The share of Te replaced by Se is sought at which the lattice parameter b of ScGeSbTe4 (R3m) reaches 3.9831 Å, within 0.0100 Å. This is answered by calculations with rev-vdW-DF2 in VASP 6.6.1. Only the settings 0, 25, 62.5, 75 and 100 % are available for runs.

The search is started at 25 %. The result is 4.1183 Å. This result is too high. To find the direction, a second run is needed. At 62.5 %, it gives 4.0138 Å. A straight line through the last two results points to about 74 %. The closest available setting, 75 %, gives 3.9824 Å. The target of 3.9831 Å is therefore reached within the tolerance. The search stops here.